The question here is which thickness of a hydrogen-capped film with (0001) faces gives C (P6_3/mmc) a band gap of 2.59 eV, within 0.02 eV, and we settled it with PBE calculations in GPAW. Each structure was first relaxed with PBEsol, and these calculations started from the result. Calculations are available only at 6.2, 10.4, 14.6 and 18.7 Å, so the answer is limited to these settings.

The first run, at 18.7 Å, gives 2.25 eV.

With the first run at an extreme setting giving too low a value, there was only one way to go, and 14.6 Å was run next, giving 2.31 eV.

The last step helped but did not go far enough, so 10.4 Å, further along, came next and gave 2.43 eV.

The change was in the right direction but too small, and the next run, at 6.2 Å, goes further. It gives 2.58 eV.

With this the target of 2.59 eV is met within the tolerance, and the search is complete.